A search among crystals that contain magnesium for a crystal with a given formation energy

The question is which of 11 crystals that contain magnesium has a formation energy of -0.664 eV/atom, within 0.090 eV/atom. We calculate the formation energy for one candidate at a time, with PBEsol in VASP. Previous calculations provide the volume per atom of all candidates, and we summarise them in the table that follows.

```
candidate	volume per atom (Å³)
LaMg2SbO6 (R-3)	12.89
MgCdSeS (Pc)	25.30
Ca2MgPN (P4/mmm)	18.33
Mg2ZrGeN4 (Cm)	15.22
Mg2ZrTiO6 (I4/m)	11.31
MgAgAs (half-Heusler)	19.84
Mg3Cd2O5 (R-3m)	10.82
Mg2TeSe (I-42d)	29.55
Mg6TeSeS4 (P3)	24.64
MgZnO2 (P4mm)	9.56
MgZrRuSn (F-43m)	18.17
```

Previous results for crystals that contain magnesium suggest a rule we can use here: a larger volume per atom mostly comes with a higher formation energy. We pick candidates accordingly. The first calculation, for MgZnO2, gives -2.107 eV/atom. Too low. The next candidate should have a larger volume per atom, so we take MgAgAs, whose volume per atom is 19.84 Å³. Result: -0.232 eV/atom. The last two results, on a straight line, point to a volume per atom of roughly 17.47 Å³. Among those left, MgZrRuSn is closest (18.17 Å³). Result: -0.235 eV/atom. Since we are above the target, we move to a smaller volume per atom. Mg2ZrGeN4, at 15.22 Å³, gives -0.632 eV/atom. Hence this crystal is the one we set out to find, and the search ends.